Screening of antimony-doped crystals by substitution energy

Goal: find among 12 antimony-doped crystals one with a substitution energy of 6.233 eV within 0.200 eV. Candidates are calculated one after another using PBEsol in VASP.

Table of distances to the site's neighbours, one per candidate, from earlier calculations:

```
candidate   crystal structure                      defect  mean distance to neighbours (Å)
YFe2Si2                I4/mmm  Sb-doped, cell of 25 atoms                           2.4615
Ti4AlGeC2               P-6m2  Sb-doped, cell of 32 atoms                           2.9241
Au3AsS3                   R3c  Sb-doped, cell of 28 atoms                           2.5553
SiSn                     P3m1  Sb-doped, cell of 24 atoms                           2.6906
Zn3CdSeS3                 R3m  Sb-doped, cell of 32 atoms                           2.7305
MgHgTeSe                  R3m  Sb-doped, cell of 32 atoms                           2.7309
LiFeP                  P4/nmm  Sb-doped, cell of 24 atoms                           2.4654
SiO2                 P4_32_12  Sb-doped, cell of 24 atoms                           1.9765
Hf2SnC               P6_3/mmc  Sb-doped, cell of 32 atoms                           3.1676
Mg5ZnO6                  Cmmm  Sb-doped, cell of 24 atoms                           2.2918
YAl2Ru3                P6/mmm  Sb-doped, cell of 36 atoms                           2.5716
Cs2AgBiBr6              Fm-3m  Sb-doped, cell of 40 atoms                           2.7917
```

Known trend for antimony-doped crystals: as distance to the site's neighbours rises, substitution energy mostly falls. The choice of candidates follows this.

The first candidate is Sb-doped SiSn. Its substitution energy comes out as 0.657 eV. The result is below the target. Sb-doped SiO2 has a smaller distance to the site's neighbours (1.9765 Å) and is tried next. It gives 6.152 eV. This crystal fits. The search is complete after two runs.